Calculations with PBEsol in the unnamed code are used to identify which of 8 films that contain titanium reaches a density of states at the Fermi level of 0.787 states/eV per atom, within 0.010 states/eV per atom, by taking the candidates one at a time.

Each candidate's mean nearest-neighbour distance is available from earlier calculations, and the table that follows sets these values side by side.

```
candidate            crystal structure                     film  mean nearest-neighbour distance (Å)
Ti2Nb3Si5C10(11-20)                  –   8 Å, Ti at the surface                               1.8970
Ti2N(100)                     I4_1/amd                   10.3 Å                               2.0223
TiN(110)                     rock salt                    7.4 Å                               2.0115
TiTaSi2(010)                    Pmc2_1                   10.0 Å                               2.4599
HfTiGe2(010)                    P2_1/m                   11.4 Å                               2.5776
Ti3Ag(111)                  Cu3Au type                   11.7 Å                               2.8029
Ti2TaVSi4(010)                       –   10 Å, V at the surface                               2.4501
HfTi2TaSi4(010)                      –  10 Å, Hf at the surface                               2.4751
```

Among films that contain titanium, a larger mean nearest-neighbour distance has mostly gone together with a higher density of states at the Fermi level in earlier results, and the search uses this to decide which candidate to try.

1. The search begins with Ti3Ag(111), which yields 1.958 states/eV per atom.
2. Being above the target, the result points toward a smaller mean nearest-neighbour distance, so we calculate Ti2N(100) (2.0223 Å) and find 0.785 states/eV per atom.

This is within the tolerance around the target of 0.787 states/eV per atom, so the crystal sought has been found.